For InPd (CsCl type), we searched for the pressure at which the mean nearest-neighbour distance equals 2.7648 Å to within 0.0030 Å, using PET-MAD-S 1.6 as implemented in UPET. The setting can take only the values 0, 2.5, 5, 7.5 and 10 GPa, and no other values were available for the calculations.

The search begins at 0 GPa, with a result of 2.8357 Å. Our value is too high. We know that pressure usually brings the atoms closer together, so the next setting to try is 2.5 GPa, and it yields 2.8156 Å. The value approached the target without reaching it, so the next run is further along, at 5 GPa. This yields 2.7975 Å. A straight line through the last two runs reaches the target at about 9.5 GPa. The nearest available setting is 10 GPa, which gives 2.7664 Å. This meets the target of 2.7648 Å: the run at 10 GPa gives 2.7664 Å. The search needed four runs.